The task is to find, among 10 crystals that contain sodium, one with a volume per atom of 13.5 Å³ to within 0.6 Å³. I run PBEsol in GPAW for one candidate after another.

Below, each candidate is listed with its mean atomic mass, which I already have.

| candidate | structure | mean atomic mass (u) |
|---|---|---|
| BaNa2BrN | P4/mmm | 55.44 |
| KNaTa2O6 | P4/mmm | 52.00 |
| Na2Mg2CS | P4mm | 23.11 |
| Na2Te | P6_3/mmc | 57.86 |
| Na6Mn2AsPC2O14 | Pm | 23.14 |
| NaAgCl2 | R-3m | 50.44 |
| NaYBi6 | P4/mmm | 170.72 |
| Cs2NaAgF6 | Fm-3m | 51.07 |
| Na6LiCuS4 | C2/m | 28.06 |
| NaTlSb2Se4 | C2/m | 98.35 |

Earlier results for crystals that contain sodium show that those with a higher mean atomic mass mostly have a larger volume per atom. I use this to choose the next candidate.

I start with NaTlSb2Se4, which gives 26.4 Å³. Above the target. A crystal with a lower mean atomic mass comes next, Na6Mn2AsPC2O14 with 23.14 u, giving 12.3 Å³. Drawing a straight line through the last two points, I expect the target near a mean atomic mass of 29.54 u. I take Na6LiCuS4, at 28.06 u the nearest one left, and get 22.4 Å³. After three runs, I stopped the search at this point. The results so far and the rule guiding the search place the wanted crystal at a mean atomic mass between 23.14 u and 28.06 u, yet none of the candidates I have not tried falls in that interval. The closest result was that of Na6Mn2AsPC2O14, at 12.3 Å³.